For Mo (bcc), the task is to find the share of Mo replaced by Nb at which the mean nearest-neighbour distance equals 2.7477 Å to within 0.0060 Å. The runs below are LDA calculations done in Quantum ESPRESSO. You may choose only among 0, 25, 50, 75 and 100 %, since no other settings can be run.

The search begins with a run at 25 %, which gives 2.7222 Å. The result lies too low. One point alone does not show the trend, so we add a run at 0 %, which yields 2.6963 Å.

Following a straight line through the last two points, the target should lie near 50 %. So the next run is at 50 %, the closest setting, and gives 2.7500 Å. With this result close enough to 2.7477 Å, the search ends after three runs.